## Finding the biaxial strain in the (001) plane that gives La2ScAlO6 (I4/m) the wanted minimum direct gap

Using VASP 6.6.1 with r2SCAN, I searched for the biaxial strain in the (001) plane at which the minimum direct gap of La2ScAlO6 (I4/m) comes to 3.92 eV, within 0.01 eV. The settings we could run are -0.8, 0, +0.8 and +1.6 %. Nothing in between was computed.

Run 1 at 0 % comes out at 4.00 eV. That's too high, and one run doesn't show which way to go, so the next is at +0.8 %. It gives 4.08 eV. A linear estimate gives about -0.80 %. The closest available setting is -0.8 %, with 3.92 eV. This one is inside the tolerance, and the search ends with three runs.